I wanted to find the biaxial strain in the (100) plane at which MgCuP (Pnma) has a maximum zone-centre phonon frequency without LO shift of 305.04 cm⁻¹ (tolerance 1.00 cm⁻¹), so I ran SevenNet with SevenNet-l3i5 at several settings. Runs are possible only at -1, 0, +1 and +2 %.

I started at +2 % and got 285.26 cm⁻¹. The value from my first run was too low, and that run had used the last setting available in that direction. That left one side only, so I tried +1 % and got 288.71 cm⁻¹. The last step went the right way but not far enough, so I went on to 0 %. It gave 296.22 cm⁻¹. From a linear estimate based on the last two results, the target should lie near -1.2 %. I ran the closest available setting, -1 %, and got 304.98 cm⁻¹. Close enough to the target, so I stopped here.